### Dependence of the density of NbReSe2S2 (P-6m2) on biaxial strain in the (0001) plane

This section locates, by optB88-vdW calculations in CP2K, the biaxial strain in the (0001) plane for which the density of NbReSe2S2 (P-6m2) equals 6.38 g/cm³ within 0.04 g/cm³. Calculations are available only at -3, -1.5, 0, +1.5 and +3 %.

We begin at 0 %, which gives 6.72 g/cm³. The value so far is too high. Since stretching a crystal usually lowers its density, the next run used +3 %, which gave 6.38 g/cm³. With this, the search for 6.38 g/cm³ is complete after two runs.